This page tracks a search for the share of Hf replaced by Zr that brings the formation energy of HfSiC2 (Cm) to -0.202 eV/atom within 0.005 eV/atom, with each run done in UPET at the PET-MAD-S 1.6 level. The settings open to us are 0, 25, 50, 75 and 100 %, and no runs are possible in between.

A first run at 75 % comes out at -0.166 eV/atom.

That is above the target. To see which way the value moves, we also ran at 100 % and obtained -0.151 eV/atom.

Fitting a straight line through the two most recent results gives about 15 %, and the nearest setting, 25 %, yields -0.217 eV/atom.

From a straight line through the previous two points, the target should lie at roughly 42 %. Running at the nearest setting, 50 %, gives -0.193 eV/atom.

The search ends without a setting that meets the tolerance. The target of -0.202 eV/atom lies between the results for the neighbouring settings 25 % and 50 %, but neither comes close enough. The nearer of the two is 50 %, with -0.193 eV/atom, and a straight line between the two results reaches the target at about 41 %.